The aim is to find, among 13 crystals that contain oxygen, one with a band gap of 2.62 eV within 0.20 eV. Candidates are calculated one after the other with PBE0 in VASP. The geometries were taken from an earlier relaxation with HSE06.

Each candidate's mean atomic mass is known beforehand and is given here.

| candidate | mean atomic mass (u) |
|---|---|
| SiGeO4 (I-4) | 27.45 |
| SiO2 (rutile) | 20.03 |
| LaLu3Y2O9 (Cm) | 65.71 |
| LaY2Al3O9 (Cm) | 36.11 |
| Au2MoO4 (spinel) | 79.13 |
| Ba2TaBiO6 (C2/m) | 76.06 |
| Zn2SnO4 (Cmmm) | 44.78 |
| ZrSiGeSnO8 (I-4m2) | 36.55 |
| SrSnO3 (I4/mcm) | 50.87 |
| CaO (rock salt) | 28.04 |
| Na4InBH8Cl2O8 (P-4m2) | 17.69 |
| LaY2Sc3O9 (Cm) | 39.71 |
| SiO2 (C2/m) | 20.03 |

The choice is guided by earlier results for crystals that contain oxygen, in which a higher mean atomic mass mostly coincides with a smaller band gap.

1. A first calculation for Ba2TaBiO6 gives 4.25 eV.
2. The result exceeds the target. The next candidate therefore has a higher mean atomic mass: Au2MoO4 (79.13 u), which gives 2.70 eV.

This result lies within the tolerance, so this crystal is the one looked for.